This search concerns ScAlN2 (R3m) and its lattice parameter c. The target is 15.8637 Å, with a tolerance of 0.0200 Å. The setting to vary is the pressure, and the runs use r2SCAN in GPAW. Calculations are available only at 0, 4, 8 and 16 GPa.

The first setting tried is 0 GPa. The calculation gives 16.2245 Å. At this point the value is too high. The relevant fact is that pressure usually shortens the lattice parameters. This points to 4 GPa as the next setting. The run gives 16.1188 Å. By a linear estimate, the target lies at about 13.7 GPa. We take the nearest available setting, 16 GPa. The result is 15.8554 Å. This is within the tolerance of the target. The search stops here.